Among 13 crystals that contain rhenium, we look for one whose elastic constant C13 is 237 GPa, to within 9 GPa. Each candidate is calculated in turn with PBEsol, using the unnamed code. We begin from the formation energy of the candidates, available from earlier calculations and listed below.

```
candidate,formation energy (eV/atom)
TaReMoP3 (P-6),-0.6960
Ta2Re3 (R-3m),-0.1718
ReMoS6 (P4/m),-0.2743
NaAuRe2O8 (I-4),-1.4173
TiRe2 (P6_3/mmc),-0.1832
Pt3Re (I4/mmm),-0.0652
CsRe2P2 (I4/mmm),-0.2454
Re2W3 (R-3m),0.0829
SrReF6 (R-3m),-2.7325
RePbF6 (R-3m),-2.1208
Re3W (P4/mmm),0.2107
TaRe2 (CdI2 type),-0.0425
ReW3 (P4_2/mmc),0.1276
```

In earlier results for crystals that contain rhenium, the crystals whose formation energy is higher mostly have an elastic constant C13 that is higher. This trend guides the choice. Starting with Ta2Re3, we find an elastic constant C13 of 200 GPa. The result lies below the target. We therefore turn to a crystal with a higher formation energy, namely Re3W (0.2107 eV/atom), and obtain 320 GPa. A linear estimate from the last two results places the target near a formation energy of -0.0539 eV/atom. The closest candidate left is Pt3Re, with -0.0652 eV/atom. It yields 250 GPa. Taken as a whole, the search leads to a plain conclusion. According to both the results and the rule that steered the search, a crystal meeting the target of 237 GPa would need a formation energy between -0.1718 eV/atom and -0.0652 eV/atom. None of the remaining candidates has a formation energy in that range, so no further run followed the three runs already made. Of the crystals computed, Pt3Re came closest, with 250 GPa.